Screening crystals of two elements for a chosen minimum direct gap

There are 9 crystals of two elements to choose from. We want a minimum direct gap of 9.441 eV, with a tolerance of 0.200 eV. VASP computes one candidate at a time with HSE06. A separate relaxation with PBE gave the crystal structures. The following table shows the mean atomic mass for each candidate. These values are known in advance.

```
candidate             mean atomic mass (u)
CaF2 (fluorite)                      26.02
OsSi (P2_13)                        109.16
CdO (wurtzite)                       64.20
CsI3 (Pnma)                         128.40
Mg2Ge (antifluorite)                 40.41
ZnS (P6_3mc)                         48.72
Na2Te (Pnma)                         57.86
Sc2O3 (R-3c)                         27.58
SbF3 (ReO3 type)                     44.69
```

For crystals of two elements, mean atomic masses and minimum direct gaps mostly move in opposite directions in earlier results. So a higher mean atomic mass points to a smaller minimum direct gap. The choice follows this rule.

1. Sc2O3 is calculated first. Its minimum direct gap is 6.115 eV.
2. The value is too low. We choose CaF2, whose mean atomic mass is lower, at 26.02 u. It returns 9.446 eV.

This matches the target of 9.441 eV. The crystal sought is found after two runs.